### Locating a prescribed formation energy among crystals of four elements

Which of 9 crystals of four elements has a formation energy of -0.7291 eV/atom, to within 0.1000 eV/atom? To answer this, candidates are calculated one after another with MACE-MPA-0, using MACE. For each candidate, the mean nearest-neighbour distance has been determined in earlier calculations. These values are as follows.

| candidate | mean nearest-neighbour distance (Å) |
|---|---|
| VSi2SnC2 (P3m1) | 2.07 |
| InBAsP (I2_12_12_1) | 2.21 |
| Zr2SnPb3O9 (Pm) | 2.12 |
| Ta4Fe4BiSb3 (P-43m) | 2.56 |
| Sc4In2BN7 (Imm2) | 2.09 |
| ZrTiW2N2 (Amm2) | 2.10 |
| Y2TiSiO7 (Cm) | 1.82 |
| Ba2BiPO6 (Fm-3m) | 2.07 |
| YbYAl2O6 (P-3m1) | 1.94 |

Earlier results for crystals of four elements show that those with a larger mean nearest-neighbour distance mostly have a higher formation energy, and this guides the choice of candidates.

The search started from InBAsP, for which the calculated formation energy is 0.0709 eV/atom. Since the value exceeds the target, the next candidate was chosen with a smaller mean nearest-neighbour distance. This is ZrTiW2N2, at 2.10 Å, and the result was -0.7415 eV/atom. As this agrees with the target of -0.7291 eV/atom, the crystal in question is the one sought, found after two runs.